Runs with PBEsol in GPAW are used to find the pressure at which Fe2PdPt (Cmmm) reaches a lattice parameter b of 7.403 Å. A deviation of up to 0.004 Å is accepted. We can run at 0, 2, 4, 6 and 8 GPa. No other settings are possible.

At 0 GPa, the first run yields 7.445 Å.

The current value is too high. The next setting follows from physics, because pressure usually shortens the lattice parameters. We choose 2 GPa. It yields 7.425 Å.

The last two runs, joined by a straight line, hit the target near 4.2 GPa. The closest available setting is 4 GPa, which gives 7.405 Å.

This result meets the target. The search stops after three runs.